Calculations with VASP 6.6.1, using rVV10, are employed to determine the pressure at which the minimum direct gap of SiS2 (P2_1/c) equals 2.101 eV to within 0.050 eV. Calculations are, however, available only at 0, 2, 4 and 8 GPa, so the answer must be drawn from these settings alone.

At 4 GPa, the calculation yields 2.504 eV.

As the value is above the target and the direction is not yet known, a second point is taken at 2 GPa, giving 2.761 eV.

On a linear estimate, the target should be met at approximately 7.1 GPa. The closest setting on offer is 8 GPa, and there the result is 2.126 eV.

This agrees with the target of 2.101 eV to within the tolerance, and the search ends after three runs.

For reference, every run is gathered in the following table, arranged in the order in which it was made.

```
pressure (GPa)  minimum direct gap (eV)
4                                 2.504
2                                 2.761
8                                 2.126
```